The density of K2SnI6 (P2_1/c) should come to 3.96 g/cm³, within 0.01 g/cm³. The question is which share of K replaced by Rb achieves this. Runs with MACE-MPA-0 in MACE 0.3.16 are used to find out. The search is limited to 0, 25, 50, 75 and 100 %. Runs cannot be made at any other setting.

The opening run uses 50 %. It yields 4.07 g/cm³.

Too high so far. To find the direction, the next run is at 75 %. The result is 4.12 g/cm³.

The last step went the wrong way. The next run is at 25 %, on the other side. It gives 4.01 g/cm³.

A straight line through the last two runs reaches the target at about 2 %. The nearest available setting is 0 %. It gives 3.96 g/cm³.

That is close enough to 3.96 g/cm³. No further runs are needed.